Here the goal is a density of 6.843 g/cm³ for BaCuSnO4 (I4mm), within 0.020 g/cm³, and the setting to vary is pressure. All runs use PBEsol in VASP 6.6.1. The available runs are at 0, 2.5, 5 and 10 GPa, and computing at any other setting was not possible.

The first run, at 0 GPa, gives 6.708 g/cm³. Given that pressure raises the density and that the result is too low, 5 GPa is next. That run returned 6.954 g/cm³. Drawing a straight line through the last two points puts the target near 2.7 GPa. At 2.5 GPa, the closest setting available, the result is 6.835 g/cm³. Close enough: the result is within tolerance, and three runs were needed in total.

The full list of runs, kept in the order they were carried out, is below.

| pressure (GPa) | density (g/cm³) |
|---|---|
| 0 | 6.708 |
| 5 | 6.954 |
| 2.5 | 6.835 |